Which thickness of a film with (10-10) faces gives AlN (wurtzite) a surface energy of 1.910 J/m², to within 0.005 J/m²? We find out by calculating with MACE-MPA-0 in MACE. Here the calculations cover 5.4, 8.1, 10.8 and 13.5 Å and no other settings.

The first run, at 13.5 Å, gives 2.014 J/m².

Starting at an end of the range, we get a value that is too high. That leaves one direction to search in. 8.1 Å comes next and gives 2.000 J/m².

We're heading the right way and need to go further, so we run 5.4 Å and get 1.908 J/m².

That falls inside the tolerance around the target, and we are done after three runs.